Which of 8 crystals that contain gallium has a volume per atom of 14.6 Å³, within 0.5 Å³? The volume per atom is calculated with LDA in VASP, one candidate at a time. Known beforehand for all candidates is the mean atomic mass, given here:

| candidate | mean atomic mass (u) |
|---|---|
| GaN (wurtzite) | 41.87 |
| MnGaPt (P6_3/mmc) | 106.58 |
| GaCuS2 (P4/mmm) | 49.35 |
| Ga3SbAsP (Imm2) | 72.80 |
| Sc3Ga3In2 (P-6m2) | 71.71 |
| GaInBN3 (P3m1) | 39.56 |
| AlGa2InAs4 (Amm2) | 72.62 |
| AlGa4InN6 (Cm) | 42.06 |

The choice of the next candidate follows a trend from earlier results for crystals that contain gallium: where the mean atomic mass is higher, the volume per atom is mostly larger as well.

1. Run 1: Ga3SbAsP, with a volume per atom of 23.0 Å³.
2. Above target, so the next candidate is GaInBN3, with a lower mean atomic mass of 39.56 u. It gives 10.5 Å³.
3. The last two results define a straight line that reaches the target at a mean atomic mass of about 50.46 u. The next candidate, GaCuS2 (49.35 u), gives 14.9 Å³.

This crystal is the one sought, and the search stops after three runs.